Among 10 films that contain silicon, we looked for one with an ionisation energy of 3.26 eV, within 0.10 eV. The ionisation energy was calculated with r2SCAN in the unnamed code, candidate by candidate.

Each candidate had a mean nearest-neighbour distance from previous calculations. These values are listed below.

| candidate | crystal structure | film | mean nearest-neighbour distance (Å) |
|---|---|---|---|
| VCoSi(110) | half-Heusler | 15.3 Å | 2.29 |
| Si2GeC(11-20) | P3m1 | 8.7 Å | 2.00 |
| Mg2ZnSi3N6(010) | Cm | 9.2 Å | 1.76 |
| BaSrSi4(110) | C222_1 | 20.0 Å | 2.67 |
| SiO2(10-10) | P3_121 | 5.7 Å | 1.58 |
| MgSiP2(110) | I-42d | 16.2 Å | 2.30 |
| LaSi(010) | Pnma | 4.0 Å | 2.69 |
| CdSiP2(110) | I-42d | 6.0 Å | 2.28 |
| Ag2SiSe3(100) | Cmc2_1 | 6.0 Å | 2.37 |
| Th5Si5S4O16(110) | – | 13 Å, S at the surface | 1.83 |

Among films that contain silicon, a larger mean nearest-neighbour distance had mostly gone with a lower ionisation energy in earlier results. We used this to choose.

The first candidate was LaSi(010). Its ionisation energy came out as 2.62 eV. Below the target. A crystal with a smaller mean nearest-neighbour distance was needed. We took BaSrSi4(110) (2.67 Å), which gave 3.33 eV. This crystal met the target of 3.26 eV. The search ended.